The aim is to find the pressure at which Zr3Si3N8 (C2) has a lattice parameter a of 9.2349 Å, within 0.0100 Å. Each run is an r2SCAN calculation in VASP. Only 0, 4, 8 and 12 GPa are possible as settings for the runs.

The search starts at 12 GPa. The result is 9.0892 Å. The current result is too low, and pressure usually shortens the lattice parameters. The search therefore continues with 4 GPa, which gives 9.2345 Å. This is within tolerance: 9.2345 Å at 4 GPa. The search stops here, after two runs.